Tuning the in-plane stress of Ti3Ta3Al2C4 (P-3m1) by biaxial strain in the (11-20) plane

This workflow looks for the biaxial strain in the (11-20) plane that brings the in-plane stress of Ti3Ta3Al2C4 (P-3m1) to -7.400 GPa, allowing a deviation of 0.700 GPa, and answers the question with PBE calculations in VASP 6.6.1. The available settings are -1.6, -0.8, +0.8 and +1.6 %, and runs at any other setting are not possible.

Starting at +1.6 %, the workflow obtains 6.160 GPa. The latest result is too high. The next setting is taken from the side indicated by the fact that more stretching needs more tensile stress, so the search proceeds to +0.8 %, where the value is 3.184 GPa. The linear estimate from the last two runs is about -2.05 %. Taking the nearest available setting, -1.6 %, the calculation gives -6.953 GPa. This meets the target within the allowed tolerance, and the search ends with three runs in total.